For Ga2O3 (R-3c), the share of Ga replaced by Al giving a density of 6.46 g/cm³ within 0.10 g/cm³ is located by calculations with PBEsol in Quantum ESPRESSO. Calculations are available only at the following settings: 0, 25, 50, 75 and 100 %.

Run 1 is made at 75 % and gives 4.65 g/cm³. Being too low, and with the direction not yet known from one run, the result calls for a second run at 25 %. This gives 5.88 g/cm³. A linear estimate based on the last two runs points to about 1 %, and the nearest available setting, 0 %, yields 6.42 g/cm³. The deviation from the target is within the tolerance. The search therefore ends.